Among 12 crystals that contain germanium, we are looking for a mean nearest-neighbour distance of 2.259 Å, within 0.030 Å, calculating one candidate after another with r2SCAN+D3(BJ) in the unnamed plane-wave code.

Here is the mean atomic mass of each candidate, which we already know:

```
candidate	structure	mean atomic mass (u)
InAgGeSe4	I-4	87.3
ZnGeO3	R-3	37.2
HfGe2N4	I-42d	54.3
GeSeS	P2/m	61.2
TiGeTe6	C2/m	110.8
TiGeO4	Cmmm	30.7
GeSnSeS3	P1	61.1
TiTaSi3Ge	C2	64.3
Ge2N2O	Cmc2_1	37.9
Ge3SnSe2S6	P1	57.2
SiGe2SnO8	P-1	35.0
ZnGeN2	P-6m2	41.5
```

In earlier results for crystals that contain germanium, those with a higher mean atomic mass have tended to show a larger mean nearest-neighbour distance, and we use that to choose the next candidate. Our first calculation, for TiGeTe6, gives 2.784 Å. Too high. Going to a lower mean atomic mass, we tried TiTaSi3Ge (64.3 u) and got 2.541 Å. To bring the value down to the target, we chose a crystal with a lower mean atomic mass, namely ZnGeN2 at 41.5 u. The result is 1.861 Å. Going by a linear estimate from the last two results, the target lies at a mean atomic mass of about 54.8 u. The best match left is HfGe2N4 at 54.3 u, giving 1.877 Å. That is too low, so we moved to a crystal with a higher mean atomic mass: GeSeS, at 61.2 u. It gives 2.458 Å. A straight line through the last two results puts the target at a mean atomic mass of about 58.8 u. Of the candidates left, Ge3SnSe2S6 comes closest, with 57.2 u, and it gives 2.259 Å. With that, we have found the crystal we wanted, and no further candidates need checking.